The goal is a lattice parameter c of 5.824 Å for Al2In3As5 (Imm2), within 0.007 Å, by adjusting the share of As replaced by P. The runs below were done with SevenNet-0 in SevenNet 0.13.0. Only the following settings can be run: 0, 20, 60, 80 and 100 %.

At 20 % the result is 5.942 Å. Since the result is too high and a single run cannot tell the direction, I checked 60 % as well. The result there is 5.837 Å.

The result moved toward the target but did not reach it. A run further along, at 100 %, gives 5.744 Å. The target lies between the results at 60 % and 100 %, so the next run is at 80 %, between the two. It gives 5.802 Å. The search ends without a match. Settings 60 % and 80 % are neighbours, and their results bracket 5.824 Å, yet both fall outside the tolerance. Of the two, 60 % comes closest at 5.837 Å. Interpolating linearly between them puts the target at roughly 67 %.